Looking for the right minimum direct gap among crystals that contain nitrogen

The search is for one of 10 crystals that contain nitrogen with a minimum direct gap of 2.5 eV, give or take 0.1 eV. Each candidate is calculated in turn with TPSS in VASP. The structures themselves were not relaxed in these calculations. That step had been done earlier with PBEsol.

Each candidate's mean atomic mass is known in advance, as the table shows:

```
candidate	structure	mean atomic mass (u)
Sc4InBN6	Cm	32.46
ScAl4InN6	Cm	29.31
Sc4GaInN6	Cm	37.37
ScGaIn2N4	R3m	50.04
GeSnN2	R3m	54.84
Bi4NClO4	C2/m	94.94
AlN	wurtzite	20.49
Mg2SiSnN4	I-4	31.43
Sc2InN3	I4/mmm	41.13
TiSiN2O	Cc	23.99
```

Previous results give us a rule of thumb for crystals that contain nitrogen. When their mean atomic mass is higher, their minimum direct gap is mostly smaller, and this guides the choice. The search begins with AlN, giving 4.2 eV. That is too high, so the next pick has a higher mean atomic mass: GeSnN2, at 54.84 u. It gives 1.5 eV. A straight line through the last two results puts the target at a mean atomic mass of about 42.12 u. Of the crystals left, Sc2InN3 comes closest, at 41.13 u, and it gives 0.6 eV. With Sc2InN3, the value moved away from the target rather than toward it. The mean atomic mass is a guide, not the whole answer, so we carry on. Since the value falls short, we look for a lower mean atomic mass and choose TiSiN2O, with 23.99 u. Its result is 2.6 eV. That settles it: this crystal is the one we were after.